Calculations with SIESTA, using PBEsol, are performed candidate by candidate in order to find which of 11 crystals of three elements has a Debye temperature of 351.38 K, within 10.00 K.

From earlier work, the mean nearest-neighbour distance is available for each of the candidates, and is collected in the following table.

| candidate | mean nearest-neighbour distance (Å) |
|---|---|
| AlCuAg (Imm2) | 2.599 |
| K3AgBr4 (Pm-3m) | 3.151 |
| RbICl2 (R-3m) | 2.799 |
| CaWO3 (cubic perovskite) | 2.133 |
| AlInP2 (P-4m2) | 2.432 |
| SrZnAu5 (I-4m2) | 2.793 |
| Li4Mg3Bi (Im-3m) | 2.968 |
| Ti2N2O (Cmc2_1) | 1.841 |
| LuYO3 (P3m1) | 2.235 |
| TaNbP2 (Imm2) | 2.516 |
| Ag2BrCl (R-3m) | 2.767 |

The choice is guided by earlier results for crystals of three elements, in which the Debye temperature is mostly lower where the mean nearest-neighbour distance is larger. The calculation for RbICl2, the first candidate, yields 134.85 K. The value lies below the target, and CaWO3, whose mean nearest-neighbour distance of 2.133 Å is smaller, is tried next. The result is 402.73 K. Of the candidates not yet calculated, LuYO3, with a mean nearest-neighbour distance of 2.235 Å, lies nearest to the linear estimate of 2.261 Å. It gives 354.76 K. This is the crystal that was sought, and the search ends after three runs.